**Search over strain along [11-20] under uniaxial stress for a target volume per atom of Rh (hcp)**

The question addressed was at what strain along [11-20] under uniaxial stress the volume per atom of Rh (hcp) would be 13.82 Å³, with a tolerance of 0.01 Å³. It was answered by a series of PBEsol calculations in CP2K. The calculations were restricted to 0, +0.8, +1.6 and +2.4 %, and no other settings were available.

The search began at 0 %, where the result was 13.68 Å³. The current value was too low, and because stretching a crystal usually gives it more volume, the search turned to the side this implied. At +1.6 % the result was 13.77 Å³. A linear estimate from the last two runs placed the target near +2.49 %. The run was made at the closest available setting, +2.4 %, and gave 13.82 Å³. This value satisfied the tolerance set for the target, and the search finished after three runs in total.